Which of the crystals that contain magnesium reaches the wanted volume per atom

Among 12 crystals that contain magnesium, one with a volume per atom of 29.273 Å³ (tolerance 0.700 Å³) is wanted. Candidates are calculated singly with PBE+D3(BJ) in GPAW. The mean atomic mass of each candidate is already known:

| candidate | mean atomic mass (u) |
|---|---|
| BaMg2P2 (P-3m1) | 49.58 |
| CaMgCd2Cl8 (P2_1/m) | 47.73 |
| MgAg3 (P6_3/mmc) | 86.98 |
| MgCdSeS (P3m1) | 61.94 |
| MgSnO2 (Pmm2) | 43.75 |
| MgAl2H8 (P-3m1) | 7.85 |
| MgCuPCl (R3m) | 38.57 |
| MgHgBr4 (P-4m2) | 90.75 |
| MgCdPI (P3m1) | 73.65 |
| MgSnO2 (I4mm) | 43.75 |
| MgCuPI (R3m) | 61.43 |
| MgZnO2 (Pmma) | 30.42 |

Earlier results for crystals that contain magnesium show that those with a higher mean atomic mass mostly have a larger volume per atom. This guides the choice of the next candidate.

The first candidate is MgZnO2, with a volume per atom of 11.289 Å³. That is too low, so a crystal with a higher mean atomic mass comes next: MgHgBr4, with a mean atomic mass of 90.75 u. It gives 32.222 Å³. A straight line through the last two results puts the target at a mean atomic mass of about 82.25 u. Of the remaining candidates, MgAg3 comes nearest (86.98 u) and gives 16.986 Å³. The search ends here without a match. The results so far and the search rule put the wanted crystal at a mean atomic mass between 86.98 u and 90.75 u, but none of the untried candidates falls in that range. The closest result was that of MgHgBr4, at 32.222 Å³.